**Reaching a set volume per atom in TiTaSiGe (Pmmm) by changing the biaxial strain in the (010) plane**

For TiTaSiGe (Pmmm), which biaxial strain in the (010) plane brings the volume per atom to 14.945 Å³, within 0.030 Å³? We calculate it with WC, using SIESTA. Any run has to use one of -3, -2, -1 and 0 %. Settings in between are not available.

Starting from 0 %, we obtain 15.580 Å³. The current value is too high, and stretching a crystal usually gives it more volume. So the next run uses -2 %. The result is 15.169 Å³. A straight line through the last two runs reaches the target at about -3.1 %. The nearest available setting is -3 %, and it gives 14.963 Å³. The result matches 14.945 Å³ within the tolerance, which ends the search after three runs.